Using r2SCAN in VASP 6.6.1, we look for the biaxial strain in the (010) plane at which the density of Sr2Mn2O5 (Pbam) equals 5.285 g/cm³ to within 0.009 g/cm³. The choice is limited to -1.5, -0.75, 0, +0.75 and +1.5 %. Runs at other settings are not possible.

A first run at 0 % yields 5.306 g/cm³. The result so far is too high, and stretching a crystal usually lowers its density. On that basis the search continues with +1.5 %, which returns 5.218 g/cm³.

The target lies between the results at 0 % and +1.5 %, so we try +0.75 %, which lies between them. It gives 5.263 g/cm³. This search finds no suitable setting. The results for 0 % and +0.75 % lie on opposite sides of 5.285 g/cm³, and neither is within the tolerance. The nearer is 0 %, at 5.306 g/cm³. If the result changes linearly between them, the target corresponds to about +0.37 %.